**Matching a target band gap in GaAlN2 (P3m1) by varying the share of Al replaced by In**

For GaAlN2 (P3m1), the aim is a band gap of 2.634 eV within 0.100 eV. The share of Al replaced by In is varied, and each setting is calculated with r2SCAN in the unnamed plane-wave code. Only the settings 0, 33.3, 66.7 and 100 % were available for the runs.

At 0 %, the starting point, the result is 3.395 eV. Since the value from the first run is too high and that run already used the end of the range, every remaining candidate lies on one side. The next candidate, 33.3 %, gives 2.564 eV. The result is close enough to the target of 2.634 eV, and the search stops after two runs. An interpolation between the calculated points places the exact value of 2.634 eV near 30.5 %.